## Which strain along [0001] under uniaxial stress gives GaAl3N4 (P3m1) the wanted volume per atom

The target is a volume per atom of 10.704 Å³ for GaAl3N4 (P3m1), within 0.010 Å³, and the setting to find is the strain along [0001] under uniaxial stress. The runs used WC in SIESTA 5.4.2. Runs are possible only at -1.6, -0.8, 0, +0.8 and +1.6 %.

The first run, at -0.8 %, gives 10.749 Å³. The value so far is too high. Since stretching a crystal usually gives it more volume, the next run was -1.6 %, which gave 10.700 Å³.

That is within the tolerance of the target, so the search ends here. An interpolation between the runs places exactly 10.704 Å³ at about -1.535 %.